Which of 11 films with (001) faces that contain tellurium reaches a surface energy of 0.16 J/m², within 0.03 J/m²? To answer this, the surface energy is computed with PBEsol in Quantum ESPRESSO for one candidate at a time.

Earlier calculations already provide the mean nearest-neighbour distance for every candidate, and these values are collected in the following table.

```
candidate,crystal structure,film,mean nearest-neighbour distance (Å)
RbAuTe(001),Pmma,21.6 Å,2.957
PbTe(001),rock salt,9.6 Å,3.130
NiPt2Te3(001),C2/m,7.6 Å,2.487
RuTe2(001),Pa-3,6.4 Å,2.572
LaSbTe(001),P4/nmm,9.4 Å,3.183
Cs2Te(001),Pnma,5.7 Å,3.596
ReTe2(001),Pa-3,9.8 Å,2.626
SnTe(001),rock salt,15.7 Å,3.024
LaTe(001),rock salt,12.8 Å,3.154
PdPtTe4(001),P2_1/c,9.8 Å,2.684
Rh3Te4(001),C2/m,11.8 Å,2.596
```

Since, among films with (001) faces that contain tellurium, the surface energy has mostly been lower where the mean nearest-neighbour distance is larger, the workflow takes this into account when choosing the next candidate.

For Rh3Te4(001), the first crystal calculated, the surface energy is 1.18 J/m². With the last result too high, Cs2Te(001) is chosen next for its larger mean nearest-neighbour distance of 3.596 Å. Its calculation gives 0.14 J/m². After two runs, Cs2Te(001) gives 0.14 J/m², close enough to 0.16 J/m² to end the search.